### Finding the pressure at which CoW5 (Cmmm) reaches a wanted lattice parameter b

I search for the pressure at which the lattice parameter b of CoW5 (Cmmm) comes to 13.25 Å, accepting a deviation of 0.01 Å. Each run is an EAM calculation in LAMMPS 22 Jul 2025. I can only carry out calculations at 0, 2.5, 5 and 7.5 GPa and at no other setting.

Starting at 0 GPa, I get 13.30 Å. The result is too high. I know that pressure usually shortens the lattice parameters, so the next setting is 2.5 GPa. It gives 13.26 Å. The result lies within the tolerance, and I end the search.